### Finding the biaxial strain in the (0001) plane that gives VAl (WC type) a target volume per atom

The question is at which biaxial strain in the (0001) plane the volume per atom of VAl (WC type) reaches 13.96 Å³, within 0.03 Å³. I approached it with PBEsol calculations in VASP. No settings other than -0.75, 0, +0.75 and +1.5 % can be used for the runs.

At 0 %, the calculation gives 14.13 Å³. Because stretching a crystal usually gives it more volume, and the current value is too high, the appropriate next step is -0.75 %. The run there gives 13.96 Å³. That is close enough to the target of 13.96 Å³, and the search concludes after two runs.